We calculate the maximum zone-centre phonon frequency without LO shift of 12 crystals of space group R-3m one by one with PET-MAD-S 1.6 in UPET until one reaches 154 cm⁻¹ within 20 cm⁻¹.

The candidates and their bulk moduli, known from earlier calculations, appear in the table.

```
candidate	bulk modulus (GPa)
Zr3Si3N8	246
LuAgS2	85
KNaI2	15
GeSn4Te5	39
MgPbS2	64
KClF2	28
Nb3Mo2N5	259
NaSbF4	56
TiTaSi2	139
Na2HCl	22
Zr5C2N3	216
Ta8C5	241
```

The search relies on earlier results for crystals of space group R-3m, in which a higher bulk modulus mostly comes with a higher maximum zone-centre phonon frequency without LO shift.

First we calculate MgPbS2 and obtain 266 cm⁻¹. Too high. We therefore turn to Na2HCl, whose bulk modulus is lower at 22 GPa, and obtain 656 cm⁻¹. This time the rule of thumb fails: Na2HCl moves the result away from the target. We keep in mind that bulk modulus is not all that counts and go on. We are above the target and move to a lower bulk modulus: KNaI2, at 15 GPa, yields 152 cm⁻¹. This crystal meets the criterion, and the search closes.